We searched among 13 crystals that contain phosphorus for one with a minimum direct gap of 2.11 eV, within 0.06 eV, calculating the minimum direct gap of one candidate at a time with PBE+D3(BJ) in CP2K. We took the crystal structures as previously relaxed with PBE.

The mean atomic mass of each candidate was already known and was listed in the table below.

```
candidate    structure  mean atomic mass (u)
Al2In3P5           R3m                 55.33
SrMg2P2          P-3m1                 39.64
Al2Ga6P7N           Pm                 43.95
AlGa2P3           P3m1                 43.23
AlIn4P5            I-4                 64.11
AlInAsP            R3m                 61.92
Al3Ga2As2P3        R3m                 46.32
GaIn4P5            R3m                 68.39
Al5Sb2P3           R3m                 47.14
Al5P4N            Imm2                 27.28
Al2AsP             R3m                 39.96
Al8GaInP10          Cm                 35.51
Al5InP6             Cm                 36.30
```

The choice was guided by earlier results for crystals that contain phosphorus: among them, a higher mean atomic mass mostly came with a smaller minimum direct gap.

1. For the first candidate, AlIn4P5, the calculation gave 0.89 eV.
2. The value lay below the target, so the search moved to a lower mean atomic mass. For Al2AsP, with 39.96 u, the calculation gave 2.09 eV.

The result was within the tolerance of the target, which identified this crystal as the one sought.